Here the question is which of 10 crystals of space group Pm-3n reaches a maximum zone-centre phonon frequency without LO shift of 254 cm⁻¹, give or take 3 cm⁻¹. The maximum zone-centre phonon frequency without LO shift is computed for one candidate at a time, with PBEsol in VASP. Earlier calculations provide the bulk modulus of all candidates, listed here.

```
candidate  bulk modulus (GPa)
Cr3Ge                   254.9
Cr3Si                   268.8
Zr3Hg                   116.6
Ta3Sb                   203.8
Ti3Pt                   172.6
Nb3Rh                   220.0
Cr3Sn                   218.1
MgZr3                    85.3
Nb3Os                   245.2
GaMo3                   249.4
```

Among crystals of space group Pm-3n, a higher bulk modulus has mostly gone with a higher maximum zone-centre phonon frequency without LO shift in earlier results. This guides which candidate to try next.

The search begins with Cr3Sn, for which the maximum zone-centre phonon frequency without LO shift is 300 cm⁻¹. This is too high, so we move to a crystal with a lower bulk modulus: Ti3Pt, with 172.6 GPa. It gives 315 cm⁻¹. With Ti3Pt, the result moved the wrong way. The rule of thumb is only a rough guide, and the bulk modulus is not all that matters. We carry on. Because the last result is too high, the next choice is Zr3Hg, a crystal with a lower bulk modulus (116.6 GPa). It gives 252 cm⁻¹. That is within the tolerance, so the search ends with this crystal.